The question is which of 8 films that contain zinc has an electron affinity of 3.57 eV. A tolerance of 0.04 eV is allowed. Each candidate is calculated one at a time with LDA in SIESTA. All structures had been relaxed with PBEsol before this step. Each candidate's band gap was calculated before. The values are listed here.

| candidate | crystal structure | film | band gap (eV) |
|---|---|---|---|
| Mg2Zn3CdO6(10-10) | P31m | 14.9 Å | 1.512 |
| Zn4CdS5(11-20) | R3m | 7.7 Å | 2.555 |
| InGaZnO4(11-20) | R3m | 6.6 Å | 1.651 |
| Zn3SeS2(11-20) | R3m | 5.8 Å | 2.845 |
| ZnTe(10-10) | P6_3mc | 7.4 Å | 1.528 |
| Zn2SeS(010) | Cm | 9.7 Å | 2.463 |
| TiZnO3(0001) | R-3 | 9.2 Å | 3.172 |
| ZnGeAsP(11-20) | R3m | 3.9 Å | 1.138 |

Among films that contain zinc, a larger band gap mostly goes with a smaller electron affinity. Earlier results show this. We use it to pick the next candidate.

First candidate: Mg2Zn3CdO6(10-10), with an electron affinity of 4.30 eV.

Too high. The next candidate needs a larger band gap. We take Zn2SeS(010), at 2.463 eV. The result is 3.55 eV.

That is the crystal we wanted. The search took two runs.